## Finding the biaxial strain in the (0001) plane that sets the strain normal to the plane of NbCo6W (P-6m2)

At what biaxial strain in the (0001) plane does the strain normal to the plane of NbCo6W (P-6m2) reach 1.6 %, to within 0.2 %? We answer this with calculations using PBEsol in GPAW. Only the settings -2.4, -1.2, +1.2 and +2.4 % can be computed. Intermediate values are not available.

The first run, at +1.2 %, gives −0.7 %.

Our value is too low at this stage. Since a crystal that is stretched in a plane usually gets thinner across it, the next setting to try is −2.4 %, and it gives 1.5 %. This is within the tolerance, so the search stops here.